Search among point defects in crystals that contain selenium for a given change in volume per atom

Target change in volume per atom: -2.638 %, within 0.200 %. Candidates: 11 point defects in crystals that contain selenium. Calculated one by one, MACE-MPA-0+D3(BJ), MACE. Each candidate already has a calculated distance to the site's neighbours. The values are below.

```
candidate    crystal structure                                               defect  mean distance to neighbours (Å)
Mg2GaCuSe4               I-42m                            I-doped, cell of 40 atoms                            2.842
Ga4TeSe2S                 P3m1                           Bi-doped, cell of 32 atoms                            2.695
ZrSn2SeS5                 P3m1                                             2.86% As                            2.669
WSe2                  P6_3/mmc                           In-doped, cell of 24 atoms                            2.689
PtSnSe3S                    Pm                                               25% Al                            2.545
W2SeS3                    C2/m                           Bi-doped, cell of 24 atoms                            2.698
Ga3Te2Se                    Cm                                               25% As                            2.472
Zn2Cd5HgSe8               P3m1                                             6.67% Sb                            2.825
Sb4Se3S3                Pmc2_1                           As-doped, cell of 40 atoms                            2.937
HfSe2                CdI2 type  5.56% Br, −0.75% biaxial strain in the (0001) plane                            2.798
In8Te3Se3S2               P3m1                                             12.5% Si                            2.494
```

We pick using a trend seen before in point defects in crystals that contain selenium. Those with a larger distance to the site's neighbours mostly have a larger change in volume per atom. The trend is not assumed beyond point defects in crystals that contain selenium.

1. First calculation, Bi-doped W2SeS3: 4.127 %.
2. Over target, so smaller distance to the site's neighbours next. Candidate In8Te3Se3S2 with 12.5% Si, distance to the site's neighbours 2.494 Å. Result: -2.910 %.
3. Too low a result points to a larger distance to the site's neighbours, and PtSnSe3S with 25% Al, at 2.545 Å, is calculated next, yielding -2.744 %.

This crystal is the one we wanted. Search done after three runs.